### Finding a crystal among crystals that contain titanium that has the wanted longitudinal speed of sound

The aim is to find, among 12 crystals that contain titanium, one with a longitudinal speed of sound of 9.96 km/s, within 0.20 km/s. We calculate the longitudinal speed of sound for one candidate at a time with PBE in VASP 6.6.1. Earlier calculations have already provided the volume per atom for all candidates. They are:

```
candidate              volume per atom (Å³)
HfTiN2 (P4/nmm)                        10.8
CaTiTeO2 (P3m1)                        16.8
TiFeTe (half-Heusler)                  16.9
TiNbMo2 (Heusler)                      16.3
SrTi2SnO6 (Fm-3m)                      12.3
Ti2CN (P4/mmm)                          9.9
Ba2SrTi3O9 (P3m1)                      13.1
Ti3CN2 (P-3m1)                          9.8
TiGa3N4 (Pm-3m)                        10.0
BaTiSO2 (Pm)                           18.6
TiCrH (Amm2)                           10.1
Ti2Zn (I4/mmm)                         16.3
```

The choice is guided by earlier results for crystals that contain titanium, where the longitudinal speed of sound is mostly lower when the volume per atom is larger.

A first calculation for HfTiN2 gives a longitudinal speed of sound of 6.96 km/s.

Too low. We move to a smaller volume per atom and try Ti3CN2 (9.8 Å³), which gives 10.03 km/s.

That fits, so the search stops with this crystal.